**Among crystals of space group R-3m that contain aluminium, a crystal with a given elastic constant C11**

Here 14 crystals of space group R-3m that contain aluminium are searched for an elastic constant C11 of 105 GPa, within 7 GPa, with one candidate at a time calculated by EAM in LAMMPS. Earlier calculations provide the mean nearest-neighbour distance for every candidate, as collected in the following table.

```
candidate   mean nearest-neighbour distance (Å)
Al2Ni5Pt                                   2.49
Al3Cu4                                     2.62
Al5Ag2                                     2.86
AlCu2Pt                                    2.53
Al4Cu                                      2.75
Al5Ni2                                     2.54
Ti2Al3                                     2.89
Al2Co2Cu                                   2.58
Al7Ag                                      2.86
Al2Cu3Pt3                                  2.53
Al2Co5Pt                                   2.48
AlNi2Cu4Pt                                 2.49
Al2Cu5Pt                                   2.55
AlCo4Ni2Pt                                 2.47
```

Since earlier results for crystals of space group R-3m that contain aluminium show a larger mean nearest-neighbour distance mostly going with a lower elastic constant C11, the candidates are chosen accordingly.

The first candidate is AlCu2Pt, and its elastic constant C11 comes out as 195 GPa. That is too high, so a crystal with a larger mean nearest-neighbour distance comes next: Al4Cu, whose mean nearest-neighbour distance is 2.75 Å. It gives 144 GPa. Too high a result calls for a larger mean nearest-neighbour distance, and Al5Ag2, with 2.86 Å, gives 126 GPa. Since the result is too high, the next candidate has a larger mean nearest-neighbour distance. This is Ti2Al3, at 2.89 Å, and it gives 106 GPa. The crystal thus meets the target within the tolerance, and the search ended.